At which pressure does the change in volume per atom of ZnCd3S4 (P-43m) reach −5.5 %, within 0.2 %? Calculations with LDA in Quantum ESPRESSO are used to find it. Runs are possible at 1.5, 3, 4.5 and 6 GPa only.

Starting at 6 GPa gives −7.0 %.

Too low at the extreme setting, so the next run moves inward. At 4.5 GPa the result is −5.5 %. That meets the target of −5.5 %. Search complete.